At which pressure does the change in volume per atom of YSc2N3 (Immm) come to −1.05 %, within 0.10 %? We answer this with PBE calculations in VASP 6.6.1. Calculations are available only at 2, 4, 6 and 8 GPa.

The calculation at 8 GPa, the starting point, gives −3.99 %. Starting from an extreme setting, the first run fell short of the target. With one side of the range excluded, 4 GPa was chosen next and gave −2.09 %. Drawing a straight line through the last two results gives about 1.8 GPa for the target. At 2 GPa, the nearest setting available, the result is −1.08 %. The value of −1.08 % at 2 GPa meets the target. In total, three runs were needed.